Finding the biaxial strain in the (100) plane that gives PtS (P4_2/mmc) its target band gap

This part of the work searches over biaxial strain in the (100) plane for PtS (P4_2/mmc) until its band gap matches 0.33 eV to within 0.01 eV, using PBE calculations in GPAW. All geometries come from an earlier relaxation with PBEsol. For now, the set of settings we can run is limited to 0, +0.5, +1 and +1.5 %.

At 0 %, the starting point, the result is 0.48 eV. A value that is too high from the very end of the range narrows things down to one side. Our next run therefore used +0.5 %, and it returned 0.40 eV. A linear estimate from the last two runs points to about +0.94 %. The nearest available setting is +1 %, and it gives 0.32 eV. This meets the target of 0.33 eV within the tolerance, and the search is finished.